## Picking a crystal with a given formation energy from crystals of two elements

This search goes through 12 crystals of two elements to find one with a formation energy of −1.012 eV/atom, within 0.050 eV/atom. The formation energy is calculated for one candidate at a time, using MS2 in VASP 6.6.1.

The table below lists the volume per atom for each candidate, as found in earlier calculations.

| candidate | structure | volume per atom (Å³) |
|---|---|---|
| Si3As4 | Fd-3m | 19.39 |
| Si3Ge5 | P3m1 | 21.77 |
| WSi2 | I4/mmm | 13.32 |
| VN | rock salt | 8.64 |
| CaAl2 | I4/mmm | 22.17 |
| Al2Ni | antifluorite | 14.86 |
| AlTc2 | I4/mmm | 13.76 |
| FeNi | R-3m | 10.88 |
| ZrN | rock salt | 11.97 |
| ZnPb3 | P6_3/mmc | 26.40 |
| BiSb | rock salt | 30.92 |
| ZnSn3 | P6_3/mmc | 23.37 |

For crystals of two elements, earlier results suggest that the volume per atom and the formation energy tend to rise together: a larger volume per atom mostly means a higher formation energy. That guides which candidate to try.

Starting with ZnSn3, we get 0.095 eV/atom. Too high, so the next candidate should have a smaller volume per atom. We take FeNi (10.88 Å³) and get 0.049 eV/atom. The result is above the target, so we move to a smaller volume per atom and try VN, at 8.64 Å³. It gives −1.037 eV/atom. This crystal meets the target of −1.012 eV/atom within the tolerance, and the search ends.